### Determination of the strain along [0001] under uniaxial stress at which MgBe2N2 (P-3m1) attains a target band gap

The aim is to find the strain along [0001] under uniaxial stress at which the band gap of MgBe2N2 (P-3m1) equals 5.71 eV to within 0.01 eV. Calculations were performed with G0W0@PBE in VASP. Structural relaxation was carried out beforehand with PBEsol. Within this data set, the setting takes the values -1, -0.5, 0, +0.5 and +1 % only.

The initial calculation at +0.5 % yields 5.59 eV. This is below the target. A single run does not show which direction to take, so a second run was made at +1 %, giving 5.54 eV.

A straight line through the last two runs reaches the target at about -0.70 %. The nearest available setting is -0.5 %, which gives 5.67 eV. A linear estimate based on the last two runs gives about -0.96 %. Of the available settings, -1 % is closest. It yields 5.71 eV. This value lies within the tolerance of the target, and the search stops here.

The runs described above are listed below in the order in which they were performed.

\begin{tabular}{lr}
\hline
strain (\%) & band gap (eV) \\
\hline
0.5 & 5.59 \\
1 & 5.54 \\
-0.5 & 5.67 \\
-1 & 5.71 \\
\hline
\end{tabular}